**Crystals that contain lead: looking for a given maximum zone-centre phonon frequency without LO shift**

The task is to find which of 11 crystals that contain lead has a maximum zone-centre phonon frequency without LO shift of 459.9 cm⁻¹, within 20.0 cm⁻¹. We calculate the maximum zone-centre phonon frequency without LO shift for one candidate at a time with PET-OMat-S in UPET 0.3.1.

From earlier calculations we already know the mean nearest-neighbour distance of every candidate. The values are collected here:

| candidate | structure | mean nearest-neighbour distance (Å) |
|---|---|---|
| ZrTiPb2S6 | Amm2 | 2.427 |
| Li2SnPb | Heusler | 3.045 |
| Sr2ZrPbO6 | P4/mmm | 2.266 |
| GeSn2Pb3 | P3m1 | 2.842 |
| Ti2SnPbO6 | P4/mmm | 2.140 |
| Si3Ge4Pb | P3m1 | 2.470 |
| Cd2PbSe2S | Imm2 | 2.663 |
| SnPb2S3 | P-3m1 | 2.963 |
| Ti4AlPbC2 | P-6m2 | 2.342 |
| Ge3Pb3C2 | R3m | 2.316 |
| AgAuPb6 | R-3m | 3.215 |

Earlier results for crystals that contain lead show that those with a larger mean nearest-neighbour distance mostly have a lower maximum zone-centre phonon frequency without LO shift. We use this to guide the choice.

Our first candidate, SnPb2S3, gives a maximum zone-centre phonon frequency without LO shift of 222.6 cm⁻¹. Since the result is too low, the next candidate should have a smaller mean nearest-neighbour distance. We take Cd2PbSe2S (2.663 Å) and get 233.7 cm⁻¹. That is too low, so we move to a crystal with a smaller mean nearest-neighbour distance: Ge3Pb3C2, at 2.316 Å. It gives 691.5 cm⁻¹. A straight line through the last two results puts the target at a mean nearest-neighbour distance of about 2.492 Å. Among the remaining candidates, Si3Ge4Pb comes nearest (2.470 Å), and it gives 447.2 cm⁻¹. This is the one we were looking for, found after four runs.